We want the density of PbS (rock salt) to come to 5.371 g/cm³, give or take 0.100 g/cm³, and we look for the share of Pb replaced by Sn that does this. Each run is an LDA calculation in CP2K. Our choice is restricted to 0, 25, 50, 75 and 100 %, because these are the only settings at which a run can be done.

The first run, at 25 %, gives 7.479 g/cm³. That is too high, and from a single run we cannot tell which way to go. A second run at 50 % gives 6.816 g/cm³. The last step went the right way but not far enough, so we go further, to 100 %. This gives 5.441 g/cm³. Since this lies within the tolerance, we stop here.